# Target substitution energy: a search across lead-doped crystals

To find which of 8 lead-doped crystals has a substitution energy of 0.7 eV within 0.1 eV, I calculated the candidates one by one with MACE-MPA-0 in MACE 0.3.16. The table below gives the change in volume per atom of every candidate, taken from earlier calculations.

```
candidate	crystal structure	defect	change in volume (%)
Mg5Al3	Amm2	Pb-doped, cell of 64 atoms	1.16
AlGaIn4P6	Cm	Pb-doped, cell of 48 atoms	0.64
SiGe	P6_3mc	Pb-doped, cell of 32 atoms	1.83
KNa2BN2	I4/mmm	Pb-doped, cell of 30 atoms	3.78
Sc6In2O	Fm-3m	Pb-doped, cell of 36 atoms	0.31
GaIn3As4	P-43m	Pb-doped, cell of 32 atoms	2.46
TaNb3P4	C2	Pb-doped, cell of 32 atoms	2.83
In2Ge2O7	Fd-3m	Pb-doped, cell of 44 atoms	1.63
```

I picked the next candidate using a trend seen in earlier results for lead-doped crystals, where those with a larger change in volume per atom mostly also have a higher substitution energy.

For the first candidate, Pb-doped In2Ge2O7, the calculation gives 1.9 eV.

Because this is too high, I picked Pb-doped Sc6In2O next, with a smaller change in volume per atom (0.31 %). The calculation yields 0.2 eV.

Linearly, the last two results suggest a change in volume per atom of roughly 0.70 %. The nearest remaining candidate, Pb-doped AlGaIn4P6 (0.64 %), gives 1.3 eV.

Based on the results so far and the rule that guided the search, the crystal I was looking for should have a change in volume per atom between 0.31 % and 0.64 %. None of the candidates I had not yet tried falls in that range, so I ended the search after three runs. The closest result was that of Pb-doped Sc6In2O, with 0.2 eV.